We looked for the strain along [100] under uniaxial stress at which the mean nearest-neighbour distance of Al2CoNi (P2_1) comes to 2.3814 Å, give or take 0.0006 Å. All runs were done with EAM in LAMMPS. Keep in mind that results exist only at -3, -2, -1 and 0 %.

We start at 0 %, which gives 2.3832 Å.

The value so far is too high. Since stretching a crystal usually moves its atoms apart, the next setting to try is −1 %, which gives 2.3817 Å. This lands within the tolerance around the target of 2.3814 Å, so no further runs are needed.